Which of 10 crystals that contain tellurium has a bulk modulus of 43.3 GPa, within 2.0 GPa? The bulk modulus was calculated for one candidate at a time with vdW-DF-C09 in SIESTA. For each candidate, the formation energy has already been calculated. These values are collected below.

| candidate | structure | formation energy (eV/atom) |
|---|---|---|
| NiPdTe4 | P2/m | -0.183 |
| In2Te5 | I4/m | -0.194 |
| Ge3Te2Se | P3m1 | -0.185 |
| Li2SiTe3 | Imm2 | -0.472 |
| Cs2HgTe | Heusler | -0.906 |
| Zn2TeSe | P3m1 | -0.402 |
| In3AgSb2Te2 | P-4m2 | -0.086 |
| BaCd2TeC | P3m1 | -0.014 |
| GaInTe5 | I-4 | -0.201 |
| Al2TeSe | R3m | -0.513 |

For crystals that contain tellurium, earlier results indicate that the bulk modulus is mostly higher where the formation energy is higher. The choice of candidates follows this tendency.

The value obtained for Cs2HgTe, the starting candidate, is 21.3 GPa.

As the result falls short of the target, the search moves to a higher formation energy. The next candidate, Al2TeSe (-0.513 eV/atom), yields 28.6 GPa.

To raise the result, a candidate with a higher formation energy is needed. GaInTe5, at -0.201 eV/atom, gives 27.3 GPa.

With GaInTe5, the result departed from the target despite the rule of thumb. Other factors besides the formation energy evidently play a part, and the search goes on. The next candidate is In3AgSb2Te2, selected for its higher formation energy of -0.086 eV/atom, since the previous value was too low. Its result is 43.6 GPa.

The result falls within the tolerance, so this crystal is the one that was looked for, and the search ends after four runs.